We look for a band gap of 1.709 eV, within 0.010 eV, among 8 crystals that contain cadmium. The candidates are calculated one after the other with PBEsol, run in GPAW 26.7.0 with local orbitals. These results rest on structures relaxed with HSE06, which is another method than the one used here. We start from what is known. The following table lists the mean atomic mass of each candidate.

| candidate | mean atomic mass (u) |
|---|---|
| CdCu2I4 (I-42m) | 106.73 |
| BeCdSi2As4 (I-4) | 59.66 |
| CdAg2I4 (I-42m) | 119.39 |
| CdCuAgI4 (I-4) | 113.06 |
| Mg2Cd3Te3Se2 (Cm) | 92.66 |
| Cd2Cu3AgI8 (C2) | 109.89 |
| Cd2CuAg3I8 (C2) | 116.23 |
| CdAg2SiSe2S2 (C2) | 72.29 |

In earlier results for crystals that contain cadmium, crystals with a higher mean atomic mass mostly show a larger band gap. The choice of candidate follows this trend.

Our first calculation is for CdCu2I4. The band gap is 0.934 eV. The result falls short of the target. So we look for a higher mean atomic mass and take CdAg2I4, with 119.39 u. Its result is 1.706 eV. This is within the tolerance of the target, so this crystal is the one we were looking for.